The lattice parameter c of Y2ScAlO6 (P-6m2) is to be brought to 11.66 Å, within 0.01 Å, by a suitable choice of pressure. The calculations use PBEsol in Quantum ESPRESSO 7.5. Only the settings 0, 3, 6 and 9 GPa are available for runs.

Starting at 0 GPa, the calculation gives 11.73 Å. Here the value is too high, and pressure usually shortens the lattice parameters. This points to 6 GPa as the next setting, which yields 11.59 Å. Drawing a straight line through the two latest points puts the target at roughly 3.0 GPa. At 3 GPa, the nearest available setting, the result is 11.66 Å. This is close enough to the target to fall within the tolerance, and the search finishes with three runs.